The goal is the share of Tl replaced by Mg that brings the density of YTl (CsCl type) to 3.41 g/cm³, with a tolerance of 0.30 g/cm³. The runs use PBEsol in Quantum ESPRESSO. Our setup supports runs at 0, 33.3, 66.7 and 100 % only.

The first run, at 33.3 %, gives 7.48 g/cm³. To find the direction after a result above the target, we run at 66.7 % and obtain 5.50 g/cm³. The last step moved in the right direction but not far enough, so the next run goes further, to 100 %. It gives 3.54 g/cm³. That is within the tolerance, which ends the search after three runs.